The search covers 10 crystals of two elements. Minimum direct gap is calculated successively with vdW-DF-C09 in SIESTA 5.4.2 until a value within 0.2 eV of 1.3 eV is found. Input structures: relaxed with PBE. Known values of mean atomic mass for all candidates:

```
candidate	structure	mean atomic mass (u)
SiC	zinc blende	20.05
HfO2	rutile	70.16
Cu2O	Pn-3m	47.70
Ga2O3	R-3c	37.49
Nb3N5	Cmcm	43.59
SiO2	P3_221	20.03
SiO2	P6_222	20.03
SiC	P6_3mc	20.05
Cs2S3	Cmc2_1	72.40
SiO2	C222_1	20.03
```

Among crystals of two elements, a higher mean atomic mass has mostly gone with a smaller minimum direct gap in earlier results, and the search uses this.

Candidate 1: SiC (P6_3mc), result 3.1 eV.

Since the value is above the target, Ga2O3 is chosen for its higher mean atomic mass (37.49 u). Result: 2.5 eV.

A straight line through the last two results puts the target at a mean atomic mass of about 72.37 u. Of the candidates left, Cs2S3 comes nearest, at 72.40 u, and it gives 1.4 eV.

The crystal sought has been found, after three runs.